The aim was to identify the strain along [100] under uniaxial stress at which Si2GeO6 (C2) has a volume per atom of 13.53 Å³, within 0.01 Å³. To this end, PBE calculations were carried out with GPAW. The available settings are restricted to -1.5, -0.75, 0, +0.75 and +1.5 %.

At 0 %, a value of 13.65 Å³ was obtained. The value obtained so far was too high. Since stretching a crystal usually gives it more volume, the search moved to −0.75 %, which gave 13.59 Å³. A straight line through the last two runs reaches the target at about −1.50 %. The nearest available setting, −1.5 %, gave 13.53 Å³. With this value, the target is reproduced within the tolerance, and the search was terminated.